Which of 13 crystals that contain niobium has a density of 7.9 g/cm³, to within 0.3 g/cm³? To answer this, the density is calculated for one candidate at a time, with PBEsol in VASP. The table below gives the mean atomic mass of each candidate, which is known in advance.

| candidate | structure | mean atomic mass (u) |
|---|---|---|
| Ta2NbC3 | P-62m | 81.8 |
| NbFeBi | half-Heusler | 119.2 |
| NbPtRu2 | P4/mmm | 122.5 |
| NbW6 | Fmmm | 170.8 |
| NbRhIr2O8 | Imm2 | 59.0 |
| NbAlFe2 | Heusler | 57.9 |
| Hf2Ti2NbN5 | I4mm | 61.6 |
| Ta3Nb3CN2 | P3m1 | 95.7 |
| Ti3Nb3Si2C4 | P3m1 | 43.9 |
| ZrNb3Si4 | Pm | 60.3 |
| NbBiSe4 | Cmmm | 103.0 |
| Nb2BS | P6_3/mmc | 57.2 |
| TiNb5W2C4 | Pm | 77.3 |

Earlier results for crystals that contain niobium show that those with a higher mean atomic mass mostly have a higher density. This guides the choice of the next candidate.

1. Starting with NbPtRu2, we obtain a density of 14.0 g/cm³.
2. The result is above the target. We therefore move to a lower mean atomic mass and take NbRhIr2O8 (59.0 u), which gives 9.0 g/cm³.
3. The last two results, taken on a straight line, point to a mean atomic mass of about 45.0 u. We therefore take Ti3Nb3Si2C4, whose mean atomic mass of 43.9 u is nearest, and obtain 5.9 g/cm³.
4. Assuming a straight line through the last two results gives an estimated mean atomic mass of 53.6 u. Of the candidates still open, Nb2BS, with 57.2 u, is closest. It gives 6.9 g/cm³.
5. Since the value falls short of the target, the next candidate should have a higher mean atomic mass. This is NbAlFe2, at 57.9 u, which yields 7.7 g/cm³.

This crystal is therefore the one we were looking for, and no further candidates need checking.